**Search over shear strain between [001] and [100] for a set mean nearest-neighbour distance in Ti2TaC3 (Immm)**

This entry looks for the shear strain between [001] and [100] at which Ti2TaC3 (Immm) has a mean nearest-neighbour distance of 2.1574 Å, within 0.0040 Å. The runs use PBE in GPAW. The choice of setting is limited to 0, +2.25, +4.5 and +6.75 %.

The first run, at +4.5 %, gives 2.1306 Å. This falls short of the target. To learn which way the value moves, the next run is at 0 %. The result is 2.1815 Å. By a straight line through the last two results, the target lies at about +2.1 %. +2.25 % is the nearest setting that can be used. It gives 2.1572 Å. The result meets the target within the tolerance. No further runs are needed.

Runs, in the order performed:

```
strain (%)	mean nearest-neighbour distance (Å)
4.5	2.1306
0	2.1815
2.25	2.1572
```